### Biaxial strain in the (0001) plane needed to reach a target density in BaO (NiAs type)

We look for the biaxial strain in the (0001) plane at which the density of BaO (NiAs type) equals 6.002 g/cm³, allowing a tolerance of 0.009 g/cm³. The answer comes from calculations with rigid-ion Morse in LAMMPS. The data set covers the settings -1, -0.5, 0, +0.5 and +1 % and no others.

At -1 %, the starting point, the result is 6.186 g/cm³. The value so far is too high. Since stretching a crystal usually lowers its density, the next setting to try is 0 %, which gives 6.095 g/cm³.

From the last two runs, a linear estimate places the target at roughly +1.02 %. The next run is at +1 %, the closest available setting, and yields 6.006 g/cm³. Since this lies within the tolerance, the search is finished.